One at a time, 16 crystals that contain selenium are calculated with PBE in SIESTA until one reaches a volume per atom of 32.732 Å³, within 0.900 Å³.

The mean atomic mass is already known for every candidate:

\begin{tabular}{lr}
\hline
candidate & mean atomic mass (u) \\
\hline
MnSe (rock salt) & 67.0 \\
FeAgSeO (R3m) & 64.7 \\
BaSe (rock salt) & 108.2 \\
Li3PSe2S2 (Fmm2) & 34.2 \\
SrLi2TaNbSe7 (Cmmm) & 77.3 \\
MgSe (NiAs type) & 51.6 \\
NiSe (rock salt) & 68.8 \\
HfSe2 (I4\_1/amd) & 112.1 \\
Na2SeO4 (Fddd) & 27.0 \\
MgCdCu4Si2Se8 (Pm) & 67.4 \\
Rb5CuSe3 (P-62m) & 80.9 \\
In4SeS5 (C2) & 69.9 \\
AgSe (zinc blende) & 93.4 \\
ZnPbTeSe (P3m1) & 119.8 \\
MnCdSe2 (R3m) & 81.3 \\
Zn4PtTe4Se (P4mm) & 104.6 \\
\hline
\end{tabular}

The choice draws on earlier results for crystals that contain selenium: there, a higher mean atomic mass usually comes with a larger volume per atom. For AgSe, the first candidate, the volume per atom comes out as 27.663 Å³. The value falls short of the target, which points to a higher mean atomic mass. HfSe2, with 112.1 u, gives 26.787 Å³. The value of HfSe2 went the wrong way, so the mean atomic mass does not settle the result on its own. The search continues. A higher mean atomic mass should raise the result, so ZnPbTeSe (119.8 u) follows and gives 33.168 Å³. This is the crystal the search was looking for.